The aim here is to find the share of S replaced by Se at which SnS2 (Fd-3m) has a lattice parameter a of 10.6086 Å, give or take 0.0200 Å, using calculations with PBEsol in the unnamed plane-wave code. Any answer has to come from a short list, since runs are available at 0, 12.5, 50, 87.5 and 100 % and nowhere in between.

The first run, at 100 %, gives 10.8254 Å. The search began at an extreme setting, and the result came out too high. That leaves settings on one side only. Trying 50 % next gives 10.5967 Å. With 10.5967 Å at 50 %, the target is met, after two runs in all.